# Minimum direct gap of Al2Ga2BP5 (R3m) as a function of strain along [11-20] under uniaxial stress

The task is to determine the strain along [11-20] under uniaxial stress at which the minimum direct gap of Al2Ga2BP5 (R3m) reaches 0.655 eV, within 0.010 eV. This is addressed by calculations with PBE in VASP. Calculations are available only at the following settings: -4.5, -3, -1.5 and 0 %.

The starting point is 0 %. The result there is 0.771 eV.

The opening run was placed at the end of the range and returned a value above the target. This leaves candidate settings on one side only. The run at −1.5 % follows and yields 0.727 eV.

Drawing a straight line through the two most recent results gives an estimate of about −4.0 %. At −4.5 %, the nearest setting available, the value is 0.546 eV.

A straight line through the last two runs reaches the target at about −2.7 %. The nearest available setting is −3 %, which gives 0.655 eV.

The result is close enough to the target, and the search stops after four runs.